**Crystals that contain arsenic: locating a target band gap**

The task is to find a crystal with a band gap of 3.84 eV, within 0.05 eV, among 13 crystals that contain arsenic. The band gap of each candidate is computed separately with AM05 in ABINIT. The geometries used here come from an earlier relaxation with PBEsol.

For all candidates, the mean atomic mass is available beforehand:

| candidate | mean atomic mass (u) |
|---|---|
| AlInAs2 (R3m) | 73 |
| GaInAs2 (R3m) | 84 |
| Sc2ZrAs2Se2 (Pmmm) | 70 |
| AlB2As3 (Imm2) | 46 |
| Al4SbAsP2 (Pmm2) | 46 |
| Al2AsP (R3m) | 40 |
| Sc2ZrAs2SeS (Pmmm) | 63 |
| Al6AsP5 (P3m1) | 33 |
| LiBeAs (P4/nmm) | 30 |
| Al2GaAs3 (P3m1) | 58 |
| Li6AsClO5 (F-43m) | 18 |
| Ga4SbAsP2 (Pmm2) | 67 |
| GaAs (wurtzite) | 72 |

Among crystals that contain arsenic, a higher mean atomic mass mostly goes with a smaller band gap, according to earlier results. The search uses this rule. The first candidate is AlInAs2. Its band gap comes out as 0.54 eV. This is too low, so a crystal with a lower mean atomic mass is tried next: Li6AsClO5, whose mean atomic mass is 18 u. It gives 3.84 eV. This is the required crystal. The search took two runs.